This section looks for one among 9 crystals that contain oxygen with a minimum direct gap of 3.03 eV, within 0.20 eV. Candidates are calculated one at a time with LAK in VASP 6.6.1. The structures used here come from an earlier relaxation with PBE.

The following table gives the mean atomic mass of every candidate. This property is known in advance.

| candidate | mean atomic mass (u) |
|---|---|
| Si2CO6 (C2) | 18.24 |
| CoAgO2 (R-3m) | 49.70 |
| BaTiO3 (R3m) | 46.64 |
| Y2GeSnO7 (Cm) | 43.74 |
| ScIn3O6 (Cm) | 48.54 |
| Mg2SiGeO6 (R3) | 24.53 |
| Ba2SrTi3O9 (Cmmm) | 43.32 |
| SrTi2SnO6 (P4/mmm) | 39.81 |
| WO3 (P2_1/c) | 57.96 |

Earlier results for crystals that contain oxygen show that those with a higher mean atomic mass mostly have a smaller minimum direct gap. This guides the choice.

First, Si2CO6 is calculated. The result is 6.91 eV. The result is too high. The next candidate is BaTiO3, with a higher mean atomic mass of 46.64 u. It gives 3.59 eV. By a linear estimate, the target needs a mean atomic mass of about 51.43 u. Among the remaining crystals, CoAgO2 is closest (49.70 u). It gives 0.85 eV. A linear estimate from the last two results places the target near a mean atomic mass of 47.27 u. The closest remaining candidate is ScIn3O6 (48.54 u). It gives 2.49 eV. The wanted mean atomic mass lies between 46.64 u and 48.54 u, judging by the results and the rule that guided the search. No untried candidate falls in this range. The search therefore ends here, after four runs. The closest value was 2.49 eV, for ScIn3O6.